Among 12 crystals of four elements, I want one whose maximum zone-centre phonon frequency without LO shift is 637.2 cm⁻¹, within 20.0 cm⁻¹. I run PET-MAD-S 1.6 in UPET 0.3.1, one candidate after another. The volume per atom of every candidate is already known from earlier calculations. I list them here.

```
candidate     structure  volume per atom (Å³)
Sr2VAlO6          Fm-3m                 10.93
Na3BiSbCl9         P3m1                 34.01
AlB3As2P2           R3m                 14.54
Sc2AlGaAs4       P4/mmm                 19.96
ZrHf2TiSi4           Pm                 16.63
LiTaAlP3           Ama2                 20.00
Mg3CdHgSe5         Imm2                 27.49
Ga4Se2SI             Cm                 27.21
Ti4PdPt3Sn4       P-43m                 19.74
Rb4VGaF12         P-3m1                 16.45
BaHfNCl             R3m                 19.92
MgSnAsP      I2_12_12_1                 26.46
```

Previous results for crystals of four elements link volume per atom and maximum zone-centre phonon frequency without LO shift. Those with a larger volume per atom mostly have a lower maximum zone-centre phonon frequency without LO shift, and I choose on that basis.

1. The first calculation, for Sc2AlGaAs4, gives 247.9 cm⁻¹.
2. Too low a result was obtained, and the next candidate, AlB3As2P2, was picked for its smaller volume per atom of 14.54 Å³. Its result is 738.4 cm⁻¹.
3. The last two results, joined by a straight line, point to a volume per atom of about 15.66 Å³. I pick Rb4VGaF12, at 16.45 Å³, and get 695.9 cm⁻¹.
4. Linear estimate: the target lies near a volume per atom of 19.09 Å³. The closest remaining candidate is Ti4PdPt3Sn4 (19.74 Å³), which gives 250.4 cm⁻¹.
5. A linear estimate gives a volume per atom of about 16.88 Å³. Among the remaining candidates, ZrHf2TiSi4 is closest with 16.63 Å³. It gives 417.9 cm⁻¹.

I found no match. From the results so far and the rule behind the search, the crystal I want should have a volume per atom between 16.45 Å³ and 16.63 Å³, but none of the untried candidates falls in that range. The closest was Rb4VGaF12, at 695.9 cm⁻¹.